At which biaxial strain in the (001) plane does the strain normal to the plane of C (diamond) come to −0.353 %, within 0.060 %? Calculations with PBEsol in ABINIT 10.8.3 answer this. For this exercise, the available settings are limited to -2.4, -1.2, +1.2 and +2.4 %.

A first calculation at −1.2 % yields 0.318 %.

So far the result is too high, and it is known that a crystal that is stretched in a plane usually gets thinner across it. The search therefore continues with +2.4 % and obtains −0.619 %.

Drawing a straight line through the last two results gives an estimate of about +1.4 %. We run at +1.2 %, the nearest available setting, and get −0.312 %.

The target of −0.353 % is now met within the tolerance, and the search is complete.